Target: a band gap of 3.641 eV ± 0.009 eV for Si2CN4 (Aea2). Setting varied: thickness of a film with (100) faces. Method: PBE in GPAW. Runs are available only at 5.5, 8.3, 11.1 and 13.8 Å.

At 13.8 Å, the starting point, the result is 3.754 eV. With the first run at an end of the range and its result too high, the remaining candidates lie on one side. 11.1 Å is run next and gives 3.745 eV. Moving on in the same direction to 8.3 Å gives 3.639 eV. The result matches the target of 3.641 eV within the tolerance, so the search stops after three runs.